At which biaxial strain in the (001) plane does the in-plane stress of MgZn2O3 (I-4m2) reach -2.6 GPa, within 0.2 GPa? I answer this with vdW-DF-C09 calculations in SIESTA. Keep in mind that the calculations cover just -2.4, -1.2, +1.2 and +2.4 %. Values in between were not computed.

I begin with +2.4 %, which yields 1.4 GPa. With the value too high, I look at what we know: more stretching needs more tensile stress. This points me to -1.2 %, and that run gives -1.3 GPa.

Drawing a straight line through the last two results, I expect the target near -2.9 %. I run the closest available setting, -2.4 %, and get -2.7 GPa. The result lies within the tolerance, so I am done after three runs.

I summarize the runs described so far in this table, keeping the order in which they were done.

| strain (%) | in-plane stress (GPa) |
|---|---|
| 2.4 | 1.4 |
| -1.2 | -1.3 |
| -2.4 | -2.7 |